Finding the pressure that gives PbTiO3 (cubic perovskite) a chosen maximum zone-centre phonon frequency without LO shift

The pressure is varied for PbTiO3 (cubic perovskite). The aim is a maximum zone-centre phonon frequency without LO shift of 526 cm⁻¹, with a tolerance of 4 cm⁻¹. VASP computes each run with PBE. Only the following settings can be computed: 0, 4, 8, 12 and 16 GPa.

The first run is at 4 GPa. It gives 483 cm⁻¹. The value lies below the target. The direction is not yet known. So we try 8 GPa, which gives 505 cm⁻¹. A straight line through the last two runs reaches the target at about 11.8 GPa. The nearest available setting is 12 GPa. It gives 527 cm⁻¹. This matches the target of 526 cm⁻¹ within the tolerance. The search ends after three runs.

The next table gives each run from this solution in sequence.

```
pressure (GPa)  max. phonon at Γ, no LO shift (cm⁻¹)
4                                                483
8                                                505
12                                               527
```